Locating a wanted density among crystals that contain hafnium

Which of 14 crystals that contain hafnium has a density of 7.42 g/cm³, within 0.20 g/cm³? The density is calculated with PBE in GPAW 26.7.0, one candidate at a time.

The mean atomic mass of each candidate is already known and is listed below.

| candidate | mean atomic mass (u) |
|---|---|
| ZrHfVO6 (P3m1) | 46.29 |
| Ba2HfReO6 (P4/mmm) | 73.54 |
| HfTi3Si2Ge2 (Pmm2) | 65.44 |
| Hf2Si2SeS (P4mm) | 87.36 |
| Hf3VSi8 (C222) | 67.59 |
| Ba2HfTiO6 (P4/mmm) | 59.70 |
| HfCo6Ge6 (P6/mmm) | 74.45 |
| ZrHf4GeO12 (I222) | 59.43 |
| Hf3SiO8 (C2/m) | 57.63 |
| Sr2HfTiO6 (I4/m) | 49.76 |
| Hf3Ge2 (P4/mbm) | 136.15 |
| ZrHfSi2O8 (I-4m2) | 37.82 |
| HfCo4Mo (F-43m) | 85.03 |
| HfTaSiGe (Pmn2_1) | 115.04 |

Among crystals that contain hafnium, a higher mean atomic mass has mostly gone with a higher density in earlier results, and the search uses this as a guide.

The first result is that of Ba2HfReO6: 8.66 g/cm³. The result lies above the target. The next candidate therefore has a lower mean atomic mass: Hf3SiO8, at 57.63 u, which gives 8.25 g/cm³. With the value too high, a candidate with a lower mean atomic mass follows. ZrHfVO6, whose mean atomic mass is 46.29 u, gives 7.40 g/cm³. The crystal therefore meets the condition, and no further candidates need to be checked.